The aim here is to find the strain along [100] under uniaxial stress that gives ZrTi5N6 (C2/m) a density of 5.68 g/cm³, within 0.01 g/cm³. All runs use PBE, in VASP 6.6.1. The available runs are limited to -1.2, 0, +1.2 and +2.4 %.

The search starts at -1.2 %. This gives 5.75 g/cm³. The result so far is too high. Since stretching a crystal usually lowers its density, the next setting is 0 %. It gives 5.71 g/cm³. A straight line through the last two points crosses the target at about +0.9 %. The run at +1.2 %, the nearest setting, gives 5.68 g/cm³. This lies close enough to the target of 5.68 g/cm³. The search stops after three runs.